This section searches 8 crystals of space group Pm for a crystal with a formation energy of -0.195 eV/atom, allowing a deviation of 0.020 eV/atom. Calculations with PBE+D3(BJ) in Quantum ESPRESSO are carried out for one candidate after another.

The following table summarizes the mean nearest-neighbour distance of the candidates, as obtained in earlier calculations.

```
candidate      mean nearest-neighbour distance (Å)
Bi2Sb6Te10SeS                                3.004
Ga4Se3S                                      2.423
InBiSb6Te12                                  3.018
Al4Se3S                                      2.401
Bi4S4I3Cl                                    2.802
AlGaIn2Te2Se2                                2.581
AlInTeSe                                     2.565
In4Se3S                                      2.613
```

In earlier results for crystals of space group Pm, those with a larger mean nearest-neighbour distance mostly had a higher formation energy. The search relies on this trend when choosing candidates.

Starting with In4Se3S, the search obtains a formation energy of -0.506 eV/atom.

Because the last result is too low, the search moves to a crystal with a larger mean nearest-neighbour distance, namely Bi2Sb6Te10SeS (3.004 Å). The result is -0.184 eV/atom.

That result is within the tolerance, so this is the crystal that was sought.